Which of these 9 crystals of space group I4/mmm reaches a maximum zone-centre phonon frequency without LO shift of 294.5 cm⁻¹, to within 5.0 cm⁻¹? To find out, we run PET-OMat-S calculations in UPET, one crystal after another.

For every candidate the mean atomic mass is known in advance, as shown here.

```
candidate  mean atomic mass (u)
FeCo4Ni4                   58.5
Zr2Pb3Te7                 141.4
TiRu2CN2                   48.3
CoCu3                      62.4
ZrAl8                      34.1
GdNi2Ge2                   84.0
Fe4Ni3Pt                   74.3
Li2PdI6                    98.0
Li5BrCl4                   25.6
```

Among crystals of space group I4/mmm, a higher mean atomic mass has mostly gone with a lower maximum zone-centre phonon frequency without LO shift in earlier results, and the search uses this to choose candidates.

1. We start with GdNi2Ge2, which gives 248.3 cm⁻¹.
2. That is too low, so we move to a crystal with a lower mean atomic mass: Fe4Ni3Pt, at 74.3 u. It gives 293.4 cm⁻¹.

This is the crystal we were looking for, and the search ends here.